The thickness of a film with (11-20) faces at which ZnCdHgSe3 (P3m1) attains a specified electron affinity

At which thickness of a film with (11-20) faces does the electron affinity of ZnCdHgSe3 (P3m1) reach 4.3 eV, within 0.1 eV? This is determined here through PBEsol calculations in Quantum ESPRESSO. The runs were restricted to 4.2, 6.3, 8.4 and 10.5 Å, and no other settings can be evaluated.

Starting at 8.4 Å, the value obtained is 4.5 eV. The first value lies above the target. To determine which way to proceed, a second calculation is made at 4.2 Å, giving 3.9 eV. Since the target falls between the values at 4.2 Å and 8.4 Å, the next run is made at 6.3 Å, between them, and yields 4.3 eV. The target is thereby reached within the tolerance, which ends the search after a total of three runs.